At which strain along [001] under uniaxial stress does the band gap of AlIn5P6 (Cm) reach 0.841 eV, within 0.008 eV? I answer this with PBEsol calculations in VASP. Available settings: -1.5, 0, +1.5 and +3 %. Calculations at other settings are not possible.

Starting at +3 %, I get 0.770 eV.
My first run used the setting at one end of the range, and its result came out too low. That leaves only settings on one side, so I ran 0 % next, which gives 0.897 eV.
Fitting a straight line to the last two runs, I expect the target near +1.3 %. The run at +1.5 %, the nearest option, gives 0.837 eV.
The search ends at +1.5 %, which gives 0.837 eV, within the tolerance. It took three runs.

For reference, I give the full list of runs in the order in which they were carried out.

```json
[
  {"strain (%)": 3, "band gap (eV)": 0.770},
  {"strain (%)": 0, "band gap (eV)": 0.897},
  {"strain (%)": 1.5, "band gap (eV)": 0.837}
]
```